**Finding the biaxial strain in the (010) plane at which TaNbAl6 (Cmmm) has the desired minimum optical phonon frequency**

For TaNbAl6 (Cmmm), the biaxial strain in the (010) plane is sought at which the minimum optical phonon frequency equals 139.89 cm⁻¹ to within 0.60 cm⁻¹. The calculations use MACE-MPA-0 in MACE 0.3.16. The available settings are limited to -2.25, -1.5, -0.75 and 0 %, and no runs can be made at other values.

The initial run at 0 % gives a value of 128.00 cm⁻¹. The first value, obtained at the extreme setting, falls short of the target. Only one side is left open, and the next run, with −0.75 %, gives 133.16 cm⁻¹. Drawing a straight line through the last two results places the target at about −1.73 %. The run is made at −1.5 %, the nearest setting, and gives 137.15 cm⁻¹. A straight line through the last two runs reaches the target at about −2.02 %. The nearest setting available is −2.25 %, which gives 139.74 cm⁻¹. This is within the tolerance, and the search ends here.